Which biaxial strain in its plane gives NbReMo2S8 (single layer) a minimum direct gap of 1.209 eV, within 0.010 eV? Runs with PBEsol in VASP 6.6.1 settle this. We may carry out runs at 0, +1, +2 and +3 % and at no intermediate or additional settings.

The first run, at +3 %, gives 1.034 eV.

Since the first run was already at an end of the range and came out too low, all remaining settings lie on one side. +1 % is next and gives 1.176 eV.

Continuing in the same direction, at 0 % the result is 1.231 eV.

Between the neighbouring settings 0 % and +1 % the result passes 1.209 eV, but neither comes within the tolerance. The best available is 0 %, giving 1.231 eV. Drawing a straight line between the two results, the target would be reached at about +0.4 %.

All the runs mentioned so far are given in the table below, in the order of calculation.

| strain (%) | minimum direct gap (eV) |
|---|---|
| 3 | 1.034 |
| 1 | 1.176 |
| 0 | 1.231 |